Among 14 crystals that contain antimony, a crystal with a band gap of 0.642 eV within 0.050 eV is sought. The band gap is obtained for one candidate after another from rSCAN calculations in GPAW. Prior to these calculations, all structures were relaxed with PBEsol. Known values of the mean atomic mass for the candidates are as follows.

<table>
<tr><th>candidate</th><th>mean atomic mass (u)</th></tr>
<tr><td>Al4BiSbP2 (Pmm2)</td><td>62.6</td></tr>
<tr><td>KSnSb (P6_3mc)</td><td>93.2</td></tr>
<tr><td>Sr2GaSbO6 (Fm-3m)</td><td>46.3</td></tr>
<tr><td>GaInSbAs (P3m1)</td><td>95.3</td></tr>
<tr><td>AlGa2Sb2P (I-4m2)</td><td>73.5</td></tr>
<tr><td>K2CuSbCl6 (Fm-3m)</td><td>47.6</td></tr>
<tr><td>Ga4Sb2AsP (Cm)</td><td>78.5</td></tr>
<tr><td>BiSb (rock salt)</td><td>165.4</td></tr>
<tr><td>Al2GaSbP2 (I-4m2)</td><td>51.2</td></tr>
<tr><td>In4Sb2AsP (Pm)</td><td>101.1</td></tr>
<tr><td>PtSb2 (Pa-3)</td><td>146.2</td></tr>
<tr><td>Al3Ga2InSb6 (Cm)</td><td>88.8</td></tr>
<tr><td>Pb3SbP (P2)</td><td>154.9</td></tr>
<tr><td>GaBSbAs (P3m1)</td><td>69.3</td></tr>
</table>

The selection relies on a trend seen in earlier results for crystals that contain antimony: those with a higher mean atomic mass mostly have a smaller band gap.

1. The first candidate is In4Sb2AsP, whose band gap comes out as 0.000 eV.
2. The result lies below the target, so Al2GaSbP2 is taken next because of its lower mean atomic mass of 51.2 u. It gives 1.272 eV.
3. The linear estimate based on the last two results corresponds to a mean atomic mass of approximately 75.9 u. The next candidate is therefore AlGa2Sb2P, with 73.5 u, which gives 0.775 eV.
4. A straight line through the last two results puts the target at a mean atomic mass of about 79.5 u. Of the remaining candidates, Ga4Sb2AsP comes nearest (78.5 u), and it gives 0.630 eV.

This is the crystal that was sought, and the search ends.